Task: find the pressure that brings the band gap of AlGa3P4 (R3m) to 1.38 eV. The result may deviate by 0.01 eV. We compute with PBE in Quantum ESPRESSO. The available settings are 0, 1.5, 3, 4.5 and 6 GPa. No others can be used.

First run: at 0 GPa, the value is 1.53 eV. An extreme setting was tried first. The value there is too high. Only one direction is left open. Setting 1.5 GPa is run next. It yields 1.49 eV. The linear estimate from the last two runs is about 5.6 GPa. We run the nearest setting, 6 GPa. The result is 1.38 eV. This is close enough. The search is complete after three runs.